Among 12 crystals that contain silicon, the task is to identify a crystal whose longitudinal speed of sound equals 6.317 km/s within 0.100 km/s. Each candidate in turn is calculated with SevenNet-0 in SevenNet 0.13.0.

The table below lists the candidates together with their mean atomic mass, which is already known.

| candidate | mean atomic mass (u) |
|---|---|
| NbNiSi (P4_222) | 59.89 |
| Si7C (P-4m2) | 26.08 |
| ZrNiSi2 (Pmn2_1) | 51.52 |
| Cd2SiGeP4 (I-4) | 56.18 |
| SiGeSn2O8 (Pm) | 38.84 |
| HfSiN2O (Cm) | 50.12 |
| SiGe6Pb (Amm2) | 83.88 |
| Si3CO8 (C2) | 18.69 |
| WMoSiN (Pmm2) | 80.47 |
| CoPt3Si3Ge (Pm) | 100.13 |
| YTaSiGeO8 (I-4) | 41.55 |
| AlNi12Si2Ge (I4/mmm) | 53.76 |

The choice was guided by a trend seen in earlier results for crystals that contain silicon, namely that a higher mean atomic mass mostly comes with a lower longitudinal speed of sound.

1. For ZrNiSi2, the first candidate, the longitudinal speed of sound is 5.911 km/s.
2. With the result too low, SiGeSn2O8 is chosen next for its lower mean atomic mass of 38.84 u. It gives 7.606 km/s.
3. The last two results define a straight line that reaches the target at a mean atomic mass of about 48.48 u. Of the candidates not yet calculated, HfSiN2O (50.12 u) is closest, and its result is 5.623 km/s.
4. By a linear estimate from the last two runs, the target lies at a mean atomic mass of about 46.17 u. The calculation for the nearest remaining candidate, YTaSiGeO8 with 41.55 u, gives 6.323 km/s.

With this result the search is complete: this crystal is the one that was looked for, and it took four runs to find it.